### Searching crystals that contain silicon for a target density

Here I try to find, out of 13 crystals that contain silicon, one whose density is 4.85 g/cm³ within 0.30 g/cm³. Each candidate is calculated separately with MACE-MPA-0 in MACE. For all candidates, the mean atomic mass is known in advance:

```
candidate    structure  mean atomic mass (u)
TaSiGe            F222                    94
Pd3PtSi2Ge2         Cm                    89
MgHfSi2O7           C2                    34
ZrNbSiO6          P3m1                    34
Si4GeSn            P-1                    51
Al2Si        CdI2 type                    27
Cr3FeSi4            R3                    41
ZrHfSiSnO8        Pmmm                    45
Nb5Cu4Si4         I4/m                    64
Co3NiSi8         Pm-3m                    38
NiIrSiGe            Pm                    88
CdAu2SiSe4         I-4                   106
Ti3AlSi          Pm-3m                    40
```

I chose candidates with this in mind: among crystals that contain silicon, earlier results show that the density is mostly higher where the mean atomic mass is higher.

I start with CdAu2SiSe4, whose density comes out at 6.74 g/cm³.

That is too high, so I take a crystal with a lower mean atomic mass next: NiIrSiGe, with 88 u. It gives 10.41 g/cm³.

The result for NiIrSiGe moved away from the target, against the rule of thumb, so the mean atomic mass is not all that counts. I continue the search. Since the value is above the target, I choose Al2Si, whose mean atomic mass is lower at 27 u. Its result is 2.93 g/cm³.

The result is too low. I move to a higher mean atomic mass and try ZrHfSiSnO8 (45 u), which gives 6.42 g/cm³.

Drawing a straight line through the last two results, I expect the target at a mean atomic mass of about 37 u. Co3NiSi8, with 38 u, is nearest and gives 4.88 g/cm³.

This is the crystal I was looking for.